Question: at which biaxial strain in the (11-20) plane does the band gap of SiC (P3m1) reach 2.222 eV, within 0.006 eV? Calculations with GFN1-xTB in tblite are used to find out. The crystal structures were relaxed beforehand with r2SCAN. Runs can be done only at 0, +0.75, +1.5 and +2.25 %.

Beginning with +0.75 %, the value comes out at 2.267 eV.

The value is above the target. To learn the direction, +1.5 % is tried next and gives 2.226 eV.

This meets the target of 2.222 eV. Search ends.